Among 13 films with (010) faces, one with an ionisation energy of 5.68 eV, within 0.10 eV, was sought. Each candidate was calculated in turn with r2SCAN in VASP. Relaxation of the structures had been done with LDA, ahead of the calculations listed here.

Earlier calculations had already given the band gap of every candidate. These values are listed below.

```
candidate         crystal structure                     film  band gap (eV)
Si2GeN4(010)                 P2_1/m                    7.4 Å           1.29
AlGa4As5(010)                    Cm                    8.0 Å           1.27
TiO2(010)                      Pnma                    9.2 Å           3.54
Ta2O5(010)                     Cmmm                   19.3 Å           1.37
GaAl3As4(010)                    Cm                    8.0 Å           1.96
GaAlAs2(010)                     Cm                    6.0 Å           1.16
Sc2GeTe3Se(010)                Imm2                    8.6 Å           0.33
MgZn2TeS2(010)                    –  12 Å, Te at the surface           1.70
HfSiO4(010)                    Cmmm                   12.9 Å           2.18
GaIn2AsP2(010)                 Imm2                   12.2 Å           1.40
Sc2AlIn3N6(010)                C2/m                   14.3 Å           0.82
ZnCd2Hg3Te6(010)                 Cm                   13.5 Å           1.30
MgZn2S3(010)                      –   12 Å, S at the surface           3.29
```

Previous results for films with (010) faces indicated that the ionisation energy mostly rose with the band gap, those with a larger band gap having a higher ionisation energy. The search followed this.

1. First, MgZn2TeS2(010) was calculated: 4.71 eV.
2. The result was too low. Next came HfSiO4(010), with a larger band gap of 2.18 eV, which gave 7.54 eV.
3. A straight line through the last two results put the target at a band gap of about 1.86 eV. Of the candidates left, GaAl3As4(010) came nearest, at 1.96 eV, and gave 5.72 eV.

Its result matched 5.68 eV within the tolerance, which made it the crystal looked for.